Selecting from crystals that contain palladium by maximum zone-centre phonon frequency without LO shift

Find which of 12 crystals that contain palladium has a maximum zone-centre phonon frequency without LO shift within 9 cm⁻¹ of 362 cm⁻¹. Each candidate is calculated in turn, using PET-OMat-S in UPET 0.3.1. The following table lists the volume per atom for each candidate, taken from earlier calculations.

```
candidate     structure  volume per atom (Å³)
InAuPdSb           P3m1                 22.16
NiPd2IrGe2       P4/nmm                 15.02
Au7Pd2Sn3          P3m1                 18.95
In7Pd2Sn3          P3m1                 26.29
Co3Ni2Pd2           R3m                 12.30
AuPd3        Cu3Au type                 15.92
Pd4Si3Ge             Pm                 15.46
FeCo2Pd          P4/mmm                 12.34
CoPdB              Ima2                 10.41
Pd5Pb3             Pbam                 19.52
Ni6PdPt          P4/mmm                 12.06
Ni3PdPt2Si2          Pm                 12.93
```

Among crystals that contain palladium, a larger volume per atom has mostly gone with a lower maximum zone-centre phonon frequency without LO shift in earlier results, and we use this to choose.

Starting with Pd5Pb3, the calculated maximum zone-centre phonon frequency without LO shift is 167 cm⁻¹.

The result is too low, so a crystal with a smaller volume per atom comes next: CoPdB, with a volume per atom of 10.41 Å³. It gives 461 cm⁻¹.

A linear estimate from the last two results gives a volume per atom of roughly 13.48 Å³. The closest remaining candidate is Ni3PdPt2Si2, at 12.93 Å³, which gives 367 cm⁻¹.

This crystal therefore meets the requirement, which ends the search.